The question is at which share of Cu replaced by Ag the lattice parameter a of Cu2HgSnTe4 (Fmm2) reaches 8.9944 Å, to within 0.0200 Å. Calculations with GPAW 26.7.0 at the PBEsol level are used to answer it. Calculations are, however, available only at 0, 25, 50, 75 and 100 %, so the answer must be drawn from these settings alone.

The first run, at 25 %, gives 8.8499 Å. The result lies below the target, but one run cannot indicate the direction to move. A second run at 0 % gives 8.7611 Å. Taking the last two results to lie on a straight line gives an estimate of about 66 %, and the run is made at the nearest available setting, 75 %. It gives 9.0042 Å. This falls within the tolerance, and the search concludes after three runs.